Dependence of the density of AlN (wurtzite) on pressure

Calculations with MEAM in LAMMPS 22 Jul 2025 serve to find the pressure that brings the density of AlN (wurtzite) to 3.303 g/cm³, to within 0.005 g/cm³. Calculations are available only at 0, 2, 4 and 8 GPa, so the answer must be chosen from these settings.

A first calculation at 0 GPa yields 3.260 g/cm³.

It is known that pressure raises the density. The present value is too low, so the search moves to 2 GPa and obtains 3.287 g/cm³.

A straight line through the two latest results gives about 3.2 GPa for the target. The nearest available setting, 4 GPa, yields 3.313 g/cm³.

Between the neighbouring settings 2 GPa and 4 GPa the result crosses 3.303 g/cm³, but no available setting lands within the tolerance. The closest is 4 GPa, at 3.313 g/cm³. A linear estimate puts the crossing at about 3.2 GPa.